The task is to find the biaxial strain in the (010) plane at which BN (Fmm2) has a density of 2.446 g/cm³, within 0.010 g/cm³. The runs use r2SCAN+rVV10 in VASP. The calculations can be done at -2.4, -1.2, 0, +1.2 and +2.4 % and at no other setting.

Start at 0 %. Result: 2.320 g/cm³.

Because stretching a crystal usually lowers its density and the current value is too low, the next setting to try is -1.2 %. This yields 2.380 g/cm³.

From the last two runs, a straight line puts the target at about -2.5 %. At -2.4 % the value is 2.442 g/cm³.

The tolerance is met. The search stops here.